At which shear strain between [001] and [110] does the minimum direct gap of AlAs (zinc blende) come to 2.58 eV, within 0.01 eV? Calculations with r2SCAN in VASP answer this. Runs are possible at 0, +1.2, +2.4 and +3.6 % only.

At 0 %, the first calculation gives 2.64 eV. The first result, from a setting at the end of the range, lies above the target. The remaining settings all lie on one side, and the search picks +2.4 % from them. This run returns 2.51 eV.

By a linear estimate from the last two runs, the target lies at about +1.1 %. At the nearest setting, +1.2 %, the result is 2.58 eV. This lies within the tolerance, so the search stops here.